The search is among 11 crystals of space group P3m1. The target is a longitudinal speed of sound of 5.7 km/s, within 0.1 km/s. Calculations are made singly, with MACE-MPA-0 in MACE 0.3.16. Earlier work provides volume per atom for each candidate, as listed in the following table.

```
candidate    volume per atom (Å³)
CrWMo2N4                    9.677
WMoN2                      11.842
ZrHfNb2N4                  11.307
HfNbCN                     11.584
TiMoC                      12.315
Al2GaN3                    10.995
Al3P2N                     17.169
Ca8MgCdSe10                31.383
NbMo7N8                    10.110
Al5BAs6                    22.079
Si7Ge5                     21.619
```

Earlier results for crystals of space group P3m1 show that those with a larger volume per atom mostly have a lower longitudinal speed of sound. This is used to guide the choice.

For Si7Ge5, taken first, a longitudinal speed of sound of 6.4 km/s is found. The value is too high. The next candidate, Al5BAs6, has a larger volume per atom (22.079 Å³). For it, 5.7 km/s is obtained. This crystal is accordingly the one looked for, and no further crystals are examined.